Tuning the in-plane stress of GaAl3N4 (P-43m) by biaxial strain in the (001) plane

The question is at which biaxial strain in the (001) plane the in-plane stress of GaAl3N4 (P-43m) reaches −2.57 GPa, within 0.50 GPa. We answer it with PBE calculations in VASP. For this question, the choice is limited to -2, -1, +1 and +2 %, since those are the only settings at which runs are possible.

A first calculation at +2 % returns 4.95 GPa. At this point the result is too high. It is known that more stretching needs more tensile stress. Following that, the next run uses −1 %, and the value there is −2.80 GPa. This falls inside the tolerance, so no further runs are needed. In total the search took two runs.